Runs with MACE-MPA-0 in MACE are used to find the biaxial strain in the (001) plane at which Al2NiCu (P4/mmm) reaches a density of 5.876 g/cm³. A deviation of up to 0.004 g/cm³ is accepted. Calculations are available only at -2, -1, 0, +1 and +2 %.

Run 1 is at 0 % and gives 5.858 g/cm³. A result that is too low calls for a change of setting. The change is chosen because stretching a crystal usually lowers its density. -2 % is taken next. It yields 5.891 g/cm³. A linear estimate gives about -1.1 %. The run is made at -1 %, as close as the settings allow. The result is 5.875 g/cm³. The target of 5.876 g/cm³ is reached within the tolerance. The search ends after three runs.

All runs are collected in the following table. They appear in the order in which they were carried out.

| strain (%) | density (g/cm³) |
|---|---|
| 0 | 5.858 |
| -2 | 5.891 |
| -1 | 5.875 |